# A worked search: ionisation energy across films with (010) faces

Our question: which of 12 films with (010) faces has an ionisation energy of 7.13 eV, within 0.10 eV? We calculate the ionisation energy for one candidate at a time, with PBEsol in VASP. The structures used here were not relaxed with the same method. They had been relaxed with PBE first. Before we start, here is the band gap of each candidate, taken from earlier calculations.

| candidate | crystal structure | film | band gap (eV) |
|---|---|---|---|
| HfO2(010) | Pca2_1 | 10.1 Å | 3.5 |
| Na2S(010) | Pnma | 4.3 Å | 1.7 |
| Ge2SnN4(010) | P2_1/m | 8.1 Å | 0.2 |
| Si7Ge(010) | Cmm2 | 9.5 Å, H-capped | 0.6 |
| AlGaInAs3(010) | Imm2 | 6.2 Å | 0.3 |
| SnSiO4(010) | Cmmm | 9.8 Å | 1.2 |
| MgZn2O3(010) | – | 15 Å, Zn at the surface | 1.5 |
| Ga4TeSe5(010) | – | 12 Å, Te at the surface | 1.1 |
| NaAlO2(010) | Pna2_1 | 10.6 Å | 3.0 |
| CaMgF4(010) | Cmmm | 14.3 Å | 5.7 |
| BeCd2Se2S(010) | Imm2 | 12.3 Å | 1.3 |
| ZnCdHgTe3(010) | Cm | 9.2 Å | 1.1 |

In earlier results for films with (010) faces, band gap and ionisation energy mostly rise together. So we pick candidates by their band gap.

1. The first candidate is Na2S(010). Its ionisation energy comes out at 3.22 eV.
2. With the result below the target, the search moved to HfO2(010), whose band gap is larger at 3.5 eV, and obtained 7.10 eV.

So this is the crystal that matches the target of 7.13 eV. The search ends.